Runs with PBEsol in VASP were carried out on SnS (Pnma) to find the biaxial strain in the (010) plane that gives a mean nearest-neighbour distance of 2.6060 Å, within 0.0010 Å. Calculations can be carried out only at the following settings: -2.4, -1.6, -0.8 and 0 %.

A first run was made at -0.8 %, giving 2.6199 Å.

The result so far is too high. Given that stretching a crystal usually moves its atoms apart, the appropriate next setting is -2.4 %, and the value obtained with it is 2.6058 Å. As the target is reached within the tolerance, the search is stopped. Two runs were made in all.